# Search among crystals of two elements for a crystal with a specified Debye temperature

To identify a crystal with a Debye temperature of 398.5 K (tolerance 10.0 K) among 11 crystals of two elements, r2SCAN calculations were run in VASP for one candidate at a time.

The mean atomic mass was already known for every candidate and is listed below.

```
candidate,mean atomic mass (u)
CdSe (zinc blende),96
WS2 (Fd-3m),83
Au3Rh (Cu3Au type),173
LuS (rock salt),104
PbS (NiAs type),120
CoNi (P4/mmm),59
PdTe (NiAs type),117
AlPt (R-3m),111
HfSe2 (Pca2_1),112
HfO2 (fluorite),70
VNi2 (Immm),56
```

For crystals of two elements, previous results indicated that a higher mean atomic mass was mostly accompanied by a lower Debye temperature. This trend was used to choose the next candidate. The search began with LuS, which gave 292.3 K. The result was too low, so a crystal with a lower mean atomic mass was chosen next: HfO2, with a mean atomic mass of 70 u. It gave 511.9 K. The straight line through the previous two results reached the target at a mean atomic mass of about 88 u. Among those left, WS2 was nearest, at 83 u, and its result was 335.8 K. No further candidate was calculated. Taken together, the results and the search rule indicated mean atomic mass between 70 u and 83 u for the wanted crystal, yet no untried candidate had a value there. Of all the results, that of WS2 came closest, with 335.8 K.